Using Quantum ESPRESSO 7.5 with PBEsol, we look for the pressure at which the maximum atomic spin moment of Mn (bcc) comes to 0.547 μB, to within 0.008 μB. At settings other than 0, 3, 6 and 9 GPa, no runs can be done.

At 0 GPa, the first run gives 0.702 μB.
Too high: that was the outcome of the first run, made at the end of the available range. With the search now confined to one side, 3 GPa is tried next and gives 0.657 μB.
From the last two results, a straight line suggests roughly 10.3 GPa. The nearest choice is 9 GPa, which gives 0.546 μB.
The target of 0.547 μB is met within the tolerance, and the search is complete after three runs.